We search among 16 crystals that contain tellurium for one with an effective electron mass of 0.452 mₑ. A difference of 0.020 mₑ is allowed. Each candidate is calculated in turn with r2SCAN in VASP 6.6.1. Before these calculations, all structures had been relaxed with r2SCAN+rVV10.

For each candidate, earlier calculations provide the band gap. The following table collects them.

```
candidate     structure  band gap (eV)
GeSnSb4Te8         C2/m          0.344
Ge2Bi2Te5         P-3m1          0.773
ScGeBiTe4           R3m          0.902
Pb4Bi4Te5Se5         Pm          0.874
MoTe4Br             P-1          0.970
W2Te3S               Cm          0.978
Sc2GeTe4          I-4m2          0.462
Ge4TeSeSO            Pm          0.614
Pb3TeO6            Cmcm          1.407
Mo4Te7Se             Cm          0.821
As2Te2Se           R-3m          0.596
GeBi3SbTe7         P3m1          0.659
Y2Ge2Te5          P-3m1          1.020
Sc2TeSe2            R3m          0.693
W4Te3Se4S            Pm          1.000
SnBiSbTe4          C2/m          0.558
```

For crystals that contain tellurium, earlier results link band gap and effective electron mass. Where the band gap is larger, the effective electron mass is mostly larger too. This helps us pick candidates.

The first candidate is Ge4TeSeSO. Its effective electron mass comes out as 0.771 mₑ. The value is above the target. Next comes GeSnSb4Te8, whose band gap is smaller at 0.344 eV. The result is 0.097 mₑ. Linear estimate puts the band gap at about 0.486 eV, so Sc2GeTe4 (0.462 eV) is next. It gives 0.444 mₑ. It is within the tolerance, so the search ends with this crystal.